We searched 9 crystals of three elements for a crystal whose elastic constant C11 equals 303.10 GPa to within 10.00 GPa, calculating one candidate at a time with PW91 in GPAW.

Previously calculated values of the volume per atom for the candidates are summarised below.

| candidate | volume per atom (Å³) |
|---|---|
| ScAlN2 (P4/mmm) | 10.13 |
| LaH2F (P6/mmm) | 17.63 |
| GaBP2 (P3m1) | 16.28 |
| YAlN2 (P4/mmm) | 12.18 |
| ScGaN2 (P4/mmm) | 10.75 |
| BaSnO3 (cubic perovskite) | 14.49 |
| Al4SbAs3 (P-43m) | 25.03 |
| CaSnO3 (cubic perovskite) | 13.28 |
| ScInN2 (P4/mmm) | 12.22 |

Among crystals of three elements, earlier results showed that the elastic constant C11 was mostly lower where the volume per atom was larger, and candidates were chosen accordingly.

Starting with Al4SbAs3, we obtained 96.58 GPa.

Since the value fell short of the target, the next candidate had a smaller volume per atom. This was LaH2F (17.63 Å³), which gave 104.32 GPa.

The value was below the target. A crystal with a smaller volume per atom, ScAlN2 at 10.13 Å³, was calculated next and yielded 467.63 GPa.

The straight line through the previous two results reached the target at a volume per atom of about 13.53 Å³. Among those left, CaSnO3 was nearest, at 13.28 Å³, and its result was 297.73 GPa.

This matched the target of 303.10 GPa within the tolerance, so this crystal was the one being looked for.